**Transverse strain of TaNbN2 (P-6m2) as a function of strain along [0001] under uniaxial stress**

The aim is the strain along [0001] under uniaxial stress at which TaNbN2 (P-6m2) has a transverse strain of 0.376 %, within 0.030 %. Runs with PBE in GPAW 26.7.0 are used to find it. The available settings are limited to -2, -1, +1 and +2 %.

Starting at +1 % gives a value of -0.167 %. It is known that a crystal that is stretched in one direction usually shrinks across it. The value so far being too low, -1 % was chosen next and gave 0.174 %. A linear estimate from the last two results puts the target near -2.2 %. The closest setting is -2 %, which gives 0.356 %. This meets the target of 0.376 % within the tolerance, and the search stops after three runs.